Which of these 16 crystals of the CsCl type has a longitudinal speed of sound of 5.73 km/s, give or take 0.20 km/s? One candidate at a time, PBEsol calculations in VASP answer that.

For each candidate, the mean nearest-neighbour distance is available from earlier calculations:

```
candidate  mean nearest-neighbour distance (Å)
BaHg                                      3.54
KI                                        3.66
ThBi                                      3.37
CePt                                      3.04
CsI                                       3.91
RbI                                       3.77
TaV                                       2.71
GaCo                                      2.46
MnFe                                      2.40
AlOs                                      2.59
CoSn                                      2.69
LiAg                                      2.69
BeAu                                      2.54
ZrV                                       2.85
NiB                                       2.16
YRh                                       2.93
```

Going by earlier results for crystals of the CsCl type, those with a larger mean nearest-neighbour distance mostly have a lower longitudinal speed of sound. This guides which one to try. Starting with RbI, the result is 2.38 km/s. Since the result is below the target, I picked CoSn, with a smaller mean nearest-neighbour distance of 2.69 Å, and got 4.04 km/s. Too low. Moving to a smaller mean nearest-neighbour distance, the next candidate is NiB at 2.16 Å, giving 7.46 km/s. A straight line through the last two results puts the target at a mean nearest-neighbour distance of about 2.43 Å. Of those left, GaCo comes nearest (2.46 Å), and it gives 5.70 km/s. Close enough: this is the crystal that was wanted.